This part of the report searches for the shear strain between [1-100] and [11-20] that gives Ge2SnN4 (R3m) a band gap of 0.92 eV, within 0.01 eV, based on calculations with PBEsol in SIESTA 5.4.2. Only the settings 0, +1.2, +2.4 and +3.6 % were available for the runs.

Starting at 0 %, the calculation returns 0.97 eV. Run one used an end setting and came out too high. That leaves settings on one side only. Next is +1.2 %, which gives 0.95 eV.

Since the last change moved the value the right way but not far enough, I went further to +2.4 %, where the result is 0.92 eV. This meets the target of 0.92 eV within the tolerance, which brought the search to an end.

To give a complete picture, the runs are set out below in the same order in which they were made.

```
strain (%)  band gap (eV)
0                    0.97
1.2                  0.95
2.4                  0.92
```